**Selection from sheets that contain vanadium by density of states near the Fermi level**

Calculations with PBEsol in the unnamed code were made, one candidate at a time, to find which of 10 sheets that contain vanadium had a density of states near the Fermi level of 0.62 states/eV per atom within 0.01 states/eV per atom.

Each candidate's mean nearest-neighbour distance, known from previous calculations, is shown in the table below.

```
candidate  mean nearest-neighbour distance (Å)
HfTiVS6                                 2.3892
ZrVTeSe3                                2.5675
VBrO                                    2.1296
VMoO5                                   1.7135
Zr2VWTe8                                2.7555
ZrVS4                                   2.4032
VMoS4                                   2.3460
VWTe4                                   2.6699
TiVPbS6                                 2.3527
HfVS4                                   2.4012
```

The candidates were ordered using earlier results for sheets that contain vanadium: in those, a larger mean nearest-neighbour distance mostly meant a higher density of states near the Fermi level.

ZrVS4 came first and gave a density of states near the Fermi level of 0.54 states/eV per atom.

This was too low, so a crystal with a larger mean nearest-neighbour distance came next: ZrVTeSe3, whose mean nearest-neighbour distance was 2.5675 Å. It gave 0.56 states/eV per atom.

Since the value fell short of the target, VWTe4, with its larger mean nearest-neighbour distance of 2.6699 Å, was taken next, giving 0.60 states/eV per atom.

A straight line through the last two results put the target at a mean nearest-neighbour distance of about 2.7211 Å. Of the candidates left, Zr2VWTe8 came nearest, at 2.7555 Å, and gave 0.61 states/eV per atom.

Its result matched 0.62 states/eV per atom within the tolerance, which made it the crystal looked for.